In this exercise, the volume per atom of 12 crystals of space group I4mm is calculated candidate by candidate with PET-OMat-S in UPET, until one is found at 17.4 Å³ within 0.5 Å³. The known values of the mean atomic mass for the candidates are given in the following table.

<table>
<tr><th>candidate</th><th>mean atomic mass (u)</th></tr>
<tr><td>YScAlN3</td><td>33.8</td></tr>
<tr><td>TaWMo</td><td>153.6</td></tr>
<tr><td>LaRhGe3</td><td>91.9</td></tr>
<tr><td>GaIn6As2P5</td><td>76.0</td></tr>
<tr><td>CeCu2SiGe</td><td>73.6</td></tr>
<tr><td>TiNbAl2Ru</td><td>59.2</td></tr>
<tr><td>AlIn3Co2Ni2</td><td>75.8</td></tr>
<tr><td>SrRhGe3</td><td>81.7</td></tr>
<tr><td>ZrHfAl6</td><td>54.0</td></tr>
<tr><td>CdGe4Te3Se2</td><td>94.4</td></tr>
<tr><td>SnPb2SeS2</td><td>112.7</td></tr>
<tr><td>HfMoSe5</td><td>95.6</td></tr>
</table>

Since earlier results for crystals of space group I4mm show that a higher mean atomic mass mostly accompanies a larger volume per atom, we let the mean atomic mass guide the choice.

Starting with HfMoSe5, we obtain 40.8 Å³. Too high a value calls for a lower mean atomic mass. The next candidate is YScAlN3, at 33.8 u, and it yields 12.0 Å³. Joining the last two results by a straight line, we expect the target at a mean atomic mass of roughly 45.4 u. Among the candidates left, ZrHfAl6 (54.0 u) is nearest, and its result is 17.3 Å³. This meets the requirement, and the search is complete after three runs.